# Finding a crystal with a given minimum direct gap among crystals that contain oxygen

We have 11 crystals that contain oxygen. We look for one with a minimum direct gap of 4.92 eV, within 0.10 eV. Each candidate is calculated separately with G0W0@PBE, using VASP 6.6.1. Before these calculations, the structures had been relaxed with PBE. Each candidate comes with a known mean atomic mass, shown in the table.

| candidate | structure | mean atomic mass (u) |
|---|---|---|
| SiCO4 | Cmmm | 17 |
| Rb2TaNbO6 | Fm-3m | 54 |
| ScAlCu2O4 | P2/m | 33 |
| LiAlO2 | P6_3/mmc | 16 |
| Sr2SnPbO6 | C2/m | 60 |
| MgZn3O4 | Amm2 | 36 |
| BaTiO3 | cubic perovskite | 47 |
| LiIO3 | P6_3 | 36 |
| SrZrTiPbO6 | Pmm2 | 53 |
| YAlO3 | R32 | 33 |
| LaScO3 | P3m1 | 46 |

To choose, we look at earlier results for crystals that contain oxygen. There, a smaller minimum direct gap mostly goes with a higher mean atomic mass.

1. For LiAlO2, the first candidate, we get 6.02 eV.
2. Too high. We move to a higher mean atomic mass and choose ScAlCu2O4 (33 u). This gives 3.13 eV.
3. Fit a straight line to the last two results. The target then lies at a mean atomic mass of roughly 22 u. So we take SiCO4, whose mean atomic mass is 17 u. It gives 3.47 eV.

The results so far and the search rule place the wanted mean atomic mass between 16 u and 17 u. None of the untried candidates has a mean atomic mass in that range. The closest result was that of LiAlO2, at 6.02 eV. The search ends here after three runs.